The exercise asked at which pressure the lattice parameter a of Nd2NiO4 (I4/mmm) reached 3.809 Å, within 0.005 Å. Calculations with SevenNet-l3i5 in SevenNet were used to answer it. Runs could be carried out only at 0, 3, 6 and 9 GPa, so the search was restricted to these settings.

Starting at 9 GPa, we found 3.774 Å.

At this stage the value was too low. It is known that pressure usually shortens the lattice parameters. The search therefore continued with 3 GPa, and the result was 3.837 Å.

The linear estimate from the last two runs was about 5.7 GPa. The closest setting available was 6 GPa, and it gave 3.807 Å.

This was within the tolerance of the target, and the search ended after three runs.